### Tuning the density of Nb2WMoS8 (Pmm2) through the strain along [100] under uniaxial stress

We look for the strain along [100] under uniaxial stress that gives Nb2WMoS8 (Pmm2) a density of 5.497 g/cm³, within 0.005 g/cm³, using PBE+D3(BJ) calculations in the unnamed code. The available runs cover 0, +1, +2 and +3 % and nothing in between.

At 0 %, the first calculation yields 5.535 g/cm³. The value so far is too high. Since stretching a crystal usually lowers its density, the next setting to try is +1 %, which gives 5.498 g/cm³. This result falls inside the tolerance, and the search stops here.